To find a minimum optical phonon frequency of 109 cm⁻¹ within 9 cm⁻¹ among 9 crystals of the WC type, the candidates are calculated one by one with SevenNet-l3i5 in SevenNet 0.13.0. Earlier calculations provide the mean nearest-neighbour distance for all candidates. These values are collected below.

| candidate | mean nearest-neighbour distance (Å) |
|---|---|
| NbP | 2.5523 |
| FeCo | 2.4838 |
| AlRu | 2.5775 |
| TaN | 2.2388 |
| RuSi | 2.4667 |
| CuRh | 2.6313 |
| CuRu | 2.6626 |
| MoP | 2.4636 |
| MoN | 2.1935 |

For crystals of the WC type, earlier results indicate that the mean nearest-neighbour distance and the minimum optical phonon frequency mostly move in opposite directions: a larger mean nearest-neighbour distance tends to accompany a smaller value of minimum optical phonon frequency. The choice of candidates follows this. The first candidate is FeCo, with a minimum optical phonon frequency of 134 cm⁻¹. The result lies above the target. The search therefore moves to NbP, whose mean nearest-neighbour distance is larger at 2.5523 Å, and obtains 321 cm⁻¹. The result for NbP moved away from the target, against the rule of thumb, so the mean nearest-neighbour distance does not account for everything. The search continues. To bring the value down, the next candidate is CuRu, with a larger mean nearest-neighbour distance of 2.6626 Å. Its result is 83 cm⁻¹. The last two results, joined by a straight line, point to a mean nearest-neighbour distance of about 2.6506 Å. CuRh, with 2.6313 Å, is the closest remaining candidate and gives 105 cm⁻¹. This crystal fulfils the condition, which concludes the search.